Goal: an effective electron mass of 2.53 mₑ, within 0.09 mₑ, among 13 crystals of space group P6_3/mmc that contain oxygen. Candidates are run singly with mBJ in VASP 6.6.1. Structural relaxation was done separately, with r2SCAN, before these runs. Earlier calculations give the minimum direct gap for each candidate:

```
candidate  minimum direct gap (eV)
Zn4AlInO7                    2.928
Li2CO3                       6.658
Ag2CO3                       2.698
Na2CO3                       7.421
ScInO3                       4.247
ScGaO3                       5.241
K2CO3                        7.396
ScAlO3                       5.846
ScZn4AlO7                    3.640
LiNbO2                       1.889
AlInCd2O5                    1.863
YInCd2O5                     2.695
Zn4AlGaO7                    2.723
```

Among crystals of space group P6_3/mmc that contain oxygen, a larger minimum direct gap has mostly gone with a larger effective electron mass in earlier results. The search uses this to choose candidates.

1. Candidate one, ScZn4AlO7, yields 0.43 mₑ.
2. The value is too low. Na2CO3, whose minimum direct gap is larger at 7.421 eV, gives 2.57 mₑ.

The result lies within the tolerance, so the search stops at this crystal.